I searched 10 crystals of space group C2/m that contain oxygen for a minimum direct gap of 1.392 eV, allowing 0.090 eV either way, calculating one candidate at a time with PBEsol in VASP 6.6.1.

For reference, this table shows the formation energy of each candidate from earlier calculations.

```
candidate	formation energy (eV/atom)
GaInCu2O4	-1.2729
BaSnP2O8	-2.4712
ZrHfTi2O8	-3.3187
Ga2In2GeO8	-1.7907
Zr3Ti2O10	-3.2670
SiGe2SnO8	-1.9948
NaLa3Au2O6	-2.3858
LaNbO4	-3.1351
Nb4Ag2O11	-2.2444
Ce3ZrO8	-3.5213
```

In my earlier results for crystals of space group C2/m that contain oxygen, those with a higher formation energy mostly have a smaller minimum direct gap. I used this to guide the choice, but only within crystals of space group C2/m that contain oxygen.

1. The first candidate was SiGe2SnO8. Its minimum direct gap came out as 1.829 eV.
2. Since the result was too high, the next candidate needed a higher formation energy. I chose Ga2In2GeO8, with -1.7907 eV/atom, and got 1.524 eV.
3. That is too high, so I moved to a crystal with a higher formation energy: GaInCu2O4, at -1.2729 eV/atom. It gave 0.685 eV.

The search ended with no crystal found. From the rule I followed and the values collected so far, I expected the formation energy of the wanted crystal to fall between -1.7907 eV/atom and -1.2729 eV/atom. No candidate left untried has a formation energy in that interval. Of the crystals I did compute, Ga2In2GeO8 came closest, with 1.524 eV.